**GaInAsN (Pmm2) and biaxial strain in the (100) plane: a step-by-step search for a wanted density**

Suppose we want the density of GaInAsN (Pmm2) to be 6.199 g/cm³, within 0.008 g/cm³. At which biaxial strain in the (100) plane does this happen? We find out through calculations with PBEsol, run in Quantum ESPRESSO 7.5. Only -3, -2, -1 and 0 % are available as settings for the runs, and any answer must be chosen from among them.

To get started, we calculate at 0 % and obtain 6.103 g/cm³. Since the result so far is too low and since stretching a crystal usually lowers its density, the sensible next step is -2 %. Running it gives 6.201 g/cm³. This is close enough to 6.199 g/cm³ to count as a match, so no further runs are needed. In total we made two runs.